For ZnCd2Cl6 (C2/m), the biaxial strain in the (010) plane that gives a density of 3.91 g/cm³ within 0.01 g/cm³ is determined with PBE+D3(BJ), using VASP 6.6.1. Only the settings -0.8, 0, +0.8 and +1.6 % are available for runs.

The first run, at -0.8 %, gives 3.95 g/cm³. The value obtained so far is too high. Since stretching a crystal usually lowers its density, 0 % was run next, and 3.91 g/cm³ was obtained. With this, 3.91 g/cm³ is reached within the tolerance, and no further setting is tried.